# Finding the biaxial strain in the (001) plane that gives Zr2HfN3 (P2/m) the in-plane stress we want

We run SIESTA with PBE on Zr2HfN3 (P2/m) and change the biaxial strain in the (001) plane until the in-plane stress lands on 5.99 GPa, within 0.60 GPa. We can only run calculations at -1.5, -0.75, +0.75 and +1.5 %, so those are the settings we have to work with.

At +0.75 %, our first calculation gives 3.18 GPa. Right now we are too low. Here the physics helps: more stretching needs more tensile stress. That points us to +1.5 %, which gives 6.10 GPa. That falls inside the tolerance around the target, and we are done after two runs. If we interpolate between the runs, we hit exactly 5.99 GPa at about +1.472 %.